For Ba3ZrTi2O9 (Pmm2), we look for the biaxial strain in the (010) plane that gives a density of 6.04 g/cm³ within 0.01 g/cm³. Each run is a calculation with PBEsol in VASP. The setup permits calculations at 0, +1, +2 and +3 %, and no other values can be chosen.

Starting at 0 %, the value comes out as 6.13 g/cm³. It is known that stretching a crystal usually lowers its density. With the present value too high, the search therefore continues with +2 %, and the result is 5.97 g/cm³.

A linear estimate from the last two runs places the target near +1.1 %. We therefore run at +1 %, the closest setting available, and obtain 6.05 g/cm³. Since this is within the tolerance, the search is complete.